## Tuning the density of Mg5In2 (C2/m) by share of In replaced by Al

Calculations with PET-MAD-S 1.6 in UPET determine the share of In replaced by Al at which the density of Mg5In2 (C2/m) comes to 2.0 g/cm³, within 0.1 g/cm³. The available settings are limited to 25, 50, 75 and 100 %.

The run at 75 % comes first and gives 2.4 g/cm³. Too high, but the direction is not yet known, so the next run is at 50 %. It gives 2.8 g/cm³. By a straight line through the two latest values, the target lies at about 100 %. At 100 %, the nearest setting, the result is 2.0 g/cm³. This meets the target of 2.0 g/cm³ within the tolerance, and the search stops after three runs.